There are 11 crystals of space group R3m to choose from, and the aim is a maximum zone-centre phonon frequency without LO shift of 210.18 cm⁻¹, within 20.00 cm⁻¹. Each candidate's maximum zone-centre phonon frequency without LO shift is computed separately at the PBEsol level in VASP. Earlier calculations give the bulk modulus of each candidate, as listed in the table below.

```
candidate    bulk modulus (GPa)
GaInSb2                    46.1
MgCdO2                    108.4
InAlSb2                    47.9
SiC                       221.6
Al4GaSb5                   53.5
Al5Sb3P2                   62.6
Si3C                      108.8
AlBPN                     171.7
ScAl2GaN4                 238.6
Al2GaIn2Sb5                48.1
Al4SbAs3                   66.1
```

Among crystals of space group R3m, a higher bulk modulus has generally gone together with a higher maximum zone-centre phonon frequency without LO shift in earlier results. The search makes use of this. We begin with Al5Sb3P2, which gives 430.30 cm⁻¹. Being too high, the result points towards a lower bulk modulus. The choice falls on InAlSb2 (47.9 GPa), which gives 307.02 cm⁻¹. The next candidate, GaInSb2, has a lower bulk modulus, namely 46.1 GPa, since the last result was too high. Its value is 204.06 cm⁻¹. This crystal therefore meets the requirement, and the search is complete.